Which of 10 crystals with the Heusler structure has a maximum lasting d-shell moment of 0.48 μB, within 0.10 μB? I calculate the maximum lasting d-shell moment with PBEsol+DMFT in w2dynamics 1.1.5 on the bands of Quantum ESPRESSO 7.5, one candidate at a time. Before these calculations, I relaxed the crystal structures with PBEsol. The calculations assume a paramagnet at 600 K. The maximum instantaneous d-shell moment of each candidate is known from earlier calculations and is listed below.

| candidate | max. instantaneous moment of a d shell (μB) |
|---|---|
| MnAlCo2 | 3.422 |
| CrCo2Ge | 3.224 |
| MnCo2Pb | 3.738 |
| MnCo2Ge | 3.553 |
| MnCo2Sn | 3.670 |
| MnCo2Si | 3.479 |
| TiCo2Sn | 1.592 |
| HfAlPd2 | 0.784 |
| MgCo2Si | 1.307 |
| ZnFeCo2 | 2.677 |

The choice follows what earlier results show for crystals with the Heusler structure, namely that the maximum lasting d-shell moment tends to rise with the maximum instantaneous d-shell moment. The search begins with ZnFeCo2. Its maximum lasting d-shell moment is 2.44 μB. The result is above the target. Next is MgCo2Si, with a smaller maximum instantaneous d-shell moment of 1.307 μB, which gives 0.16 μB. A straight line through the last two results puts the target at a maximum instantaneous d-shell moment of about 1.499 μB. Of the candidates left, TiCo2Sn comes nearest, with 1.592 μB, and it gives 0.53 μB. That matches the target of 0.48 μB within the tolerance, and I stop after three runs.